### Identifying, among crystals of space group C2/m, a crystal of given minimum direct gap

This search looks for a crystal with a minimum direct gap of 0.400 eV, within 0.100 eV, among 13 crystals of space group C2/m. Each candidate is calculated separately with PBEsol as implemented in GPAW. Earlier calculations give the following values of formation energy for the candidates.

```
candidate	formation energy (eV/atom)
HfSi3O8	-2.79
ZnSn2O3	-1.28
Pb2TeSe	-0.43
LaTaPb2O6	-2.33
HfSi2GeO8	-2.56
Si3Sn2	0.10
Sr2PtSeO6	-1.61
TiGe3O8	-2.07
Rb2LuYMg8Sb8	-0.55
Y6ScInN8	-1.62
ZrSiGe2O8	-2.35
Sr2MgB2Se6	-0.93
YSc4InN6	-1.63
```

Within crystals of space group C2/m, earlier results associate a higher formation energy mostly with a smaller minimum direct gap, which guides the choice.

HfSi2GeO8 is calculated first. Its minimum direct gap is 3.116 eV. The result is too high. The next candidate therefore has a higher formation energy: Si3Sn2, at 0.10 eV/atom, which gives 0.203 eV. As the result lies below the target, Pb2TeSe is chosen next for its lower formation energy of -0.43 eV/atom. It yields 0.348 eV. This meets the target within the tolerance, and the crystal sought is thus identified.